## Adjusting biaxial strain in the (0001) plane to reach a target mean nearest-neighbour distance in PdTe (NiAs type)

We want the biaxial strain in the (0001) plane at which PdTe (NiAs type) has a mean nearest-neighbour distance of 2.816 Å, to within 0.001 Å. The runs below use PET-MAD-S 1.6 in UPET 0.3.1. Keep in mind that the calculations are available at -0.75, 0, +0.75 and +1.5 % and at no other settings.

The first run, at -0.75 %, gives 2.809 Å. The current value is too low, and stretching a crystal usually moves its atoms apart. This points to 0 % as the next setting. The run gives 2.816 Å. This is acceptably close to the target of 2.816 Å, so the search is complete.